At what biaxial strain in the (0001) plane does the minimum direct gap of Sb2S3 (R-3m) reach 0.61 eV within 0.01 eV? Runs with r2SCAN+D3(BJ) in VASP settle this. Calculations are available only at -2.4, -1.2, 0, +1.2 and +2.4 %, so the answer must be chosen from these settings.

At 0 %, the starting point, the result is 0.54 eV.
The value is too low so far, and the direction of change is not yet known, so -1.2 % is tried next. The result is 0.58 eV.
A linear estimate from the last two results puts the target at about -2.1 %, so the run is made at -2.4 %, the closest setting available, and gives 0.61 eV.
The target of 0.61 eV is thereby reached within the tolerance, after three runs in total.